**Finding the biaxial strain in the (001) plane that gives Zn10TeSe8S (Cm) the wanted volume per atom**

Goal: find the biaxial strain in the (001) plane at which Zn10TeSe8S (Cm) has a volume per atom of 22.06 Å³, give or take 0.04 Å³. Method: PBE+D3(BJ) in SIESTA. Calculations were possible at -3, -2, -1 and 0 %, and at no other settings.

Starting at 0 % gives 22.79 Å³. The value so far is too high. Since stretching a crystal usually gives it more volume, the next run goes to -1 %, which gives 22.55 Å³. A straight line through the last two runs reaches the target at about -3.0 %. The nearest available setting is -3 %, which gives 22.08 Å³. Good enough. The search ends here, after three runs in total.

All runs described above are collected in the table below, in run order.

```
strain (%)  volume per atom (Å³)
0                          22.79
-1                         22.55
-3                         22.08
```